Screening films with (11-20) faces that contain antimony by ionisation energy

I searched 10 films with (11-20) faces that contain antimony for an ionisation energy of 4.60 eV, allowing 0.03 eV. The calculations were made with PBEsol in the unnamed plane-wave code, one candidate after another. As a starting point, here are the band gaps of the candidates from earlier calculations.

| candidate | crystal structure | film | band gap (eV) |
|---|---|---|---|
| Ga2InSb2As(11-20) | P3m1 | 8.6 Å | 0.663 |
| Al3Ga2SbAs4(11-20) | R3m | 8.1 Å | 0.852 |
| AlGa2InSb4(11-20) | R3m | 11.0 Å | 0.480 |
| In2SbAs(11-20) | R3m | 11.2 Å | 0.551 |
| GaInSb2(11-20) | R3m | 11.2 Å | 0.483 |
| AlGa4Sb5(11-20) | R3m | 8.7 Å | 0.564 |
| Al4SbP3(11-20) | R3m | 9.9 Å | 0.282 |
| AlInSbP(11-20) | R3m | 4.2 Å | 1.643 |
| GaInSbAs(11-20) | P3m1 | 10.7 Å | 0.768 |
| SrBiSbO6(11-20) | P312 | 8.2 Å | 1.024 |

In earlier results for films with (11-20) faces that contain antimony, the band gaps and ionisation energies mostly rise together, a larger band gap going with a higher ionisation energy. I used this when choosing among the candidates. The first candidate was GaInSbAs(11-20), for which the ionisation energy came out as 4.82 eV. That is too high, so I took a crystal with a smaller band gap next: Ga2InSb2As(11-20), with a band gap of 0.663 eV. It gave 4.67 eV. Joining the last two results by a straight line suggests a band gap of about 0.614 eV. I took AlGa4Sb5(11-20) (0.564 eV), the nearest of those left, and obtained 4.61 eV. The search can stop here, as this crystal matches the target value, 4.60 eV.